## Adjustment of the band gap of BaCu2O2 (I4_1/amd) by variation of strain along [001] under uniaxial stress

The aim is to find the strain along [001] under uniaxial stress at which the band gap of BaCu2O2 (I4_1/amd) reaches 1.409 eV, within 0.020 eV. This is determined by calculations with PBEsol in Quantum ESPRESSO. Calculations are available only at 0, +1, +2 and +3 %.

The search was started at +3 %, where a value of 1.493 eV was obtained. The first run was made at the extreme end of the available settings, and its result was too high. Only settings on one side therefore remain, and +2 % was taken next. It gave 1.449 eV. A linear estimate from the last two results places the target near +1.1 %. The closest available setting is +1 %, which gave 1.357 eV. Between +1 % and +2 %, two adjacent settings, the target of 1.409 eV is crossed, but neither result is close enough to it. The nearest value is 1.449 eV, for +2 %. By linear interpolation, the target would be reached at about +1.6 %.